**Finding the strain along [001] under uniaxial stress that gives Nb2O5 (C2/m) a chosen minimum direct gap**

Which strain along [001] under uniaxial stress gives Nb2O5 (C2/m) a minimum direct gap of 5.25 eV, within 0.01 eV? To find out, we calculate the minimum direct gap with HISS in the unnamed plane-wave code at several settings. We can carry out runs at -3, -2, -1 and 0 % and at no other settings.

We begin at 0 % and obtain 5.33 eV. Starting at an end of the range gave a value that was too high. That leaves a single direction to search in, and the next choice is -2 %. It yields 5.22 eV. By a straight-line estimate from the two latest runs, we need about -1.5 %. The closest setting is -1 %, which gives 5.27 eV. The target of 5.25 eV lies between the results for -2 % and -1 %, two neighbouring settings, but neither result is within the tolerance. The closer of the two is -1 %, with 5.27 eV. A straight line between the two results reaches the target at about -1.4 %.

The following table summarizes each run described so far, keeping the order in which they were made.

```
strain (%)  minimum direct gap (eV)
0                              5.33
-2                             5.22
-1                             5.27
```